**Biaxial strain in the (0001) plane as a handle on the band gap of MoSeS (P-3m1)**

Which biaxial strain in the (0001) plane gives MoSeS (P-3m1) a band gap of 0.644 eV, within 0.006 eV? Calculations with PBE+D3(BJ) in VASP will tell us. Here the choice is fixed in advance: a run is possible at -4.5, -3, -1.5 and 0 % and at no other setting.

We start at -1.5 % and get 0.604 eV. Lower than we want. A single run can't show the direction, so we take -3 % next and get 0.645 eV. So we are within the tolerance of the target and can stop here.